This search looks for the biaxial strain in the (001) plane that gives TaNb2VO10 (Pm) a volume per atom of 13.729 Å³, to within 0.020 Å³. Each run is a PET-OMat-S+D3(BJ) calculation in UPET. Runs can be made at -2.25, -1.5, -0.75 and 0 % only.

At 0 %, the first result is 13.845 Å³. The last result was too high. In general, stretching a crystal usually gives it more volume. This led to −1.5 % as the next setting, with a result of 13.621 Å³. A straight line through the last two runs reaches the target at about −0.78 %. The nearest available setting is −0.75 %. It gives 13.733 Å³. The result lies within the tolerance. No further runs were needed.

A full list of the runs follows. The table keeps the order in which they were made.

```
strain (%),volume per atom (Å³)
0,13.845
-1.5,13.621
-0.75,13.733
```